Using rev-vdW-DF2 in Quantum ESPRESSO, we look for the pressure that brings the density of Na2La2SbCl5 (I4/mmm) to 3.330 g/cm³, within 0.010 g/cm³. The runs can only be made at the following settings: 0, 0.5, 1 and 2 GPa.

At 0 GPa, the first run gives a value of 3.043 g/cm³.

We know that pressure raises the density. With the current value too low, this points to 0.5 GPa as the next setting, which gives 3.126 g/cm³.

From the last two runs, a linear estimate gives about 1.73 GPa. The run at 2 GPa, the nearest setting available, yields 3.337 g/cm³.

This meets the tolerance, and the search finishes.